Finding the isotropic strain that gives MgO (rock salt) a chosen volume per atom

This section searches for the isotropic strain that brings the volume per atom of MgO (rock salt) to 9.58 Å³, to within 0.06 Å³, using LDA calculations in the unnamed code. The choice is limited to -3, -2.5, -2, -1.5, -1, 0, +0.5, +1, +1.5, +2 and +2.5 %, since these are the only settings at which runs can be made.

A first run is made at 0 %. It gives 8.99 Å³.

Here the value is too low, and a stretched lattice has more volume per atom. This points to +0.5 % as the next setting, which yields 9.13 Å³.

Drawing a straight line through the two latest points puts the target at roughly +2.11 %. At +2 %, the nearest available setting, the result is 9.54 Å³.

Since this falls within the tolerance, the search is complete after three runs.